At which strain along [0001] under uniaxial stress does the transverse strain of GaAlP2 (P3m1) reach -0.34 %, within 0.04 %? I answer this question with calculations using PBEsol in Quantum ESPRESSO 7.5. The available data are limited to the settings -2, -1, +1 and +2 %.

I started the search at -2 %, where the value comes out as 0.40 %. The search has so far produced a value that is too high. As a crystal that is stretched in one direction usually shrinks across it, the setting to try next is -1 %. Its result is 0.20 %. The straight line through the previous two results meets the target near +1.7 %. I chose +2 % as the closest setting and obtained -0.36 %. That is close enough to -0.34 %, and the search is complete.